Adjusting thickness of a film with (11-20) faces to reach a set ionisation energy for Mg2CdHgTe4 (P3m1)

At which thickness of a film with (11-20) faces does the ionisation energy of Mg2CdHgTe4 (P3m1) come to 5.403 eV, within 0.010 eV? This is determined by calculations with SOGGA in VASP. Prior to these calculations, all structures had been relaxed with HSE06. Runs can only be made at the following settings: 4.6, 6.9, 9.2 and 11.4 Å.

The initial calculation is made at 6.9 Å and returns 5.435 eV.

Above target. A run at 9.2 Å is added to determine the direction and returns 5.401 eV. This is within tolerance of the target, and the search ends.